Finding the biaxial strain in the (001) plane at which Si3Ge4Sn (Pmm2) reaches a chosen maximum zone-centre phonon frequency without LO shift

For Si3Ge4Sn (Pmm2), we look for the biaxial strain in the (001) plane that brings the maximum zone-centre phonon frequency without LO shift to 390.3 cm⁻¹, allowing a tolerance of 1.0 cm⁻¹. Each run is a calculation with PET-OMat-S in UPET. We should keep in mind that runs can only be made at the following settings: -1, 0, +1 and +2 %.

Starting at +2 %, we find 376.4 cm⁻¹. The first run used a setting at one end of the available range, and its value came out too low. Only settings on one side remain, so the next run uses +1 %. It gives 383.3 cm⁻¹. A linear estimate from the last two runs puts the target at roughly 0.0 %. The nearest setting is 0 %, which gives 389.9 cm⁻¹. That lies within the tolerance of the target, so the search ends here.